The question is at which biaxial strain in its plane the mean nearest-neighbour distance of NaNbCl6 (single layer) reaches 2.4124 Å, within 0.0006 Å. Calculations with r2SCAN+D3(BJ)-ATM in the unnamed plane-wave code answer it. Values can be obtained at -3, -1.5, 0, +1.5 and +3 %, but not in between.

At +1.5 %, the first run gives 2.4147 Å. So far the value is too high. It is known that stretching a crystal usually moves its atoms apart. The search therefore moves to -1.5 %, which gives 2.4091 Å. A linear estimate from the last two runs puts the target near +0.3 %. The closest available setting is 0 %, which gives 2.4120 Å. This meets the target of 2.4124 Å within the tolerance. The search is complete.